Which of 9 crystals of space group R-3m has an effective hole mass of 1.20 mₑ, within 0.04 mₑ? The effective hole mass is calculated for one candidate at a time, with vdW-DF-C09 in SIESTA.

For each candidate, the band gap is already known from earlier calculations. The values are:

```
candidate   band gap (eV)
MgGeN2                2.1
NiCl2                 0.8
Sc2Se3                1.1
LiLaBr4               1.9
MgHgO2                1.7
MgZn3Ge2O8            1.5
LiBiSe2               1.0
NaN3                  3.7
NaGaSe2               0.6
```

Guide for this search: among crystals of space group R-3m, those with a larger band gap mostly have a larger effective hole mass. This comes from earlier results.

NaGaSe2 is calculated first. It gives 0.50 mₑ.

Too low. So the next pick has a larger band gap. LiLaBr4, with 1.9 eV, gives 1.55 mₑ.

Drawing a straight line through the last two results gives a band gap of about 1.5 eV. MgZn3Ge2O8, at 1.5 eV, is the nearest candidate left. Its result is 1.20 mₑ.

This is the crystal the search was for. The search ends.